Among 9 crystals of space group P-43m, a crystal with a maximum zone-centre phonon frequency without LO shift of 335.0 cm⁻¹, within 8.0 cm⁻¹, was sought. Candidates were calculated one after another with MACE-MPA-0 in MACE 0.3.16. The mean nearest-neighbour distance of each candidate was known from earlier calculations and is listed in the table below.

<table>
<tr><th>candidate</th><th>mean nearest-neighbour distance (Å)</th></tr>
<tr><td>Zr3TiSe8</td><td>2.61</td></tr>
<tr><td>GaIn3P4</td><td>2.49</td></tr>
<tr><td>ScIn3N4</td><td>2.14</td></tr>
<tr><td>Ga4AsN3</td><td>2.07</td></tr>
<tr><td>Ge7Sn</td><td>2.51</td></tr>
<tr><td>Zn4TeSe3</td><td>2.53</td></tr>
<tr><td>Na3CuCl4</td><td>2.51</td></tr>
<tr><td>V3Ge4Sn</td><td>2.47</td></tr>
<tr><td>Zr3Ge4Sn</td><td>2.66</td></tr>
</table>

In earlier results for crystals of space group P-43m, those with a larger mean nearest-neighbour distance had mostly shown a lower maximum zone-centre phonon frequency without LO shift. The candidates were selected on this basis.

1. Zn4TeSe3 was calculated first and gave 186.2 cm⁻¹.
2. This was too low, so a crystal with a smaller mean nearest-neighbour distance came next: V3Ge4Sn, with 2.47 Å. It gave 257.9 cm⁻¹.
3. The value lay below the target. ScIn3N4, with a smaller mean nearest-neighbour distance of 2.14 Å, was calculated next and gave 594.1 cm⁻¹.

The search was stopped at this point. Judged by the results and by the rule behind the search, the crystal sought should have had a mean nearest-neighbour distance from 2.14 Å to 2.47 Å. None of the untried candidates lay within these bounds. The closest value recorded, 257.9 cm⁻¹, belonged to V3Ge4Sn.